This search uses PBEsol in VASP to find the strain along [001] under uniaxial stress at which K2MgHfO4 (C2/m) reaches a volume per atom of 13.290 Å³ within 0.020 Å³. Keep in mind that the search is limited to the settings -2, -1, 0, +1 and +2 %, because runs can only be carried out at these.

A first run at 0 % returns 13.365 Å³. The result so far is too high. Since stretching a crystal usually gives it more volume, the next setting should lie on the side that corrects this, so we ran -2 %, which gave 13.211 Å³.

Drawing a straight line through the last two results, we expect the target near -1.0 %. We take the closest setting we can, -1 %, and get 13.288 Å³. This result meets the target within the tolerance, so we stopped the search at this point.